For MnCo (WC type), the question was which strain along [0001] under uniaxial stress would bring the density to 9.30 g/cm³, within 0.02 g/cm³. Runs with PET-MAD-S 1.6 in UPET were made to settle it. Runs could be carried out only at -3, -1.5, 0, +1.5 and +3 %, so the search was restricted to these settings.

The search started with a run at +3 %, which gave 9.12 g/cm³. The result so far was too low. Since stretching a crystal usually lowers its density, the next run used +1.5 %, which gave 9.21 g/cm³. The linear estimate from the last two runs was about 0.0 %. The closest setting available was 0 %, and it gave 9.30 g/cm³. The value was within the tolerance of the target, which ended the search.